The task is to find the strain along [0001] under uniaxial stress that gives GaIn3TeSe3 (P3m1) a volume per atom of 29.43 Å³, to within 0.05 Å³. The runs use PET-MAD-S 1.6+D3(BJ) in UPET. Calculations are available only at the following settings: -2, -1, 0, +1 and +2 %.

At +2 %, the result is 30.12 Å³. So far the result is too high. It is known that stretching a crystal usually gives it more volume. The search therefore continues with +1 % and obtains 29.88 Å³. The last two runs, joined by a straight line, point to about -0.9 %. The run at -1 %, the nearest setting, gives 29.43 Å³. With this value inside the tolerance, no further runs are needed.